Calculations with r2SCAN in VASP were used to find the share of Zn replaced by Mg at which ZnCN2 (I-42d) attains a lattice parameter c of 5.4633 Å, within 0.0080 Å. The settings available for the runs are limited to 0, 25, 50, 75 and 100 %.

A first run was made at 50 % and gave 5.5030 Å. The result exceeds the target. Since one run cannot indicate the direction, a further run was made at 75 %, which yielded 5.5450 Å.

A linear estimate from the last two runs places the target near 26 %. The run was made at 25 %, the closest setting available, and gave 5.4663 Å. As this falls within the tolerance, no further settings were examined.